Picking from films that contain molybdenum a crystal with the right density of states near the Fermi level

Here is the search for a density of states near the Fermi level of 0.408 states/eV per atom, within 0.030 states/eV per atom, among 12 films that contain molybdenum. The density of states near the Fermi level was calculated for one candidate at a time, with PBE in the unnamed code.

From earlier calculations, the mean nearest-neighbour distance of each candidate is as follows:

\begin{tabular}{lrrr}
\hline
candidate & crystal structure & film & mean nearest-neighbour distance (Å) \\
\hline
MoC(11-20) & WC type & 4.4 Å & 2.08 \\
HfMoN2(11-20) & P-6m2 & 5.5 Å & 2.11 \\
Ta2Mo3(010) & Fmmm & 4.6 Å & 2.61 \\
MoSiC2(11-20) & P6\_3mc & 6.2 Å & 1.88 \\
MoN(10-10) & P6\_3/mmc & 12.4 Å & 2.13 \\
Co3Mo(0001) & P6\_3/mmc & 8.2 Å & 2.46 \\
VNi4Mo(110) & C2/m & 9.8 Å & 2.46 \\
TaW2Mo4(001) & – & 10 Å, Ta at the surface & 2.66 \\
HfTa2Mo2C5(110) & C2/m & 8.9 Å & 2.07 \\
Co6MoSi6(10-11) & P6/mmm & 7.3 Å & 2.32 \\
NbMo5(100) & P2/m & 8.3 Å & 2.59 \\
WMoSi3Ge(010) & Amm2 & 4.6 Å & 2.55 \\
\hline
\end{tabular}

Among films that contain molybdenum, a larger mean nearest-neighbour distance usually goes with a higher density of states near the Fermi level, at least in earlier results. That steered which candidates I picked.

1. The search began with Co3Mo(0001), giving 1.115 states/eV per atom.
2. That is too high, so the next candidate had a smaller mean nearest-neighbour distance: MoSiC2(11-20), at 1.88 Å. It gave 0.425 states/eV per atom.

So the answer is MoSiC2(11-20), at 0.425 states/eV per atom, found in two runs.